Share of N replaced by P needed to reach a target maximum zone-centre vibration frequency for Y3InN4 (Pm-3m)

Goal: find the share of N replaced by P at which Y3InN4 (Pm-3m) has a maximum zone-centre vibration frequency of 366 cm⁻¹ within 4 cm⁻¹, using SevenNet-0 calculations in SevenNet 0.13.0. Runs are possible only at 25, 50, 75 and 100 %.

First run: 100 %, giving 272 cm⁻¹. Starting from an extreme setting gave a value that was too low. That leaves settings on one side only, and 75 % comes next, with a result of 316 cm⁻¹. Drawing a straight line through the last two points puts the target near 47 %, so 50 % comes next and gives 367 cm⁻¹. This falls within the tolerance, so the search for 366 cm⁻¹ ends with three runs.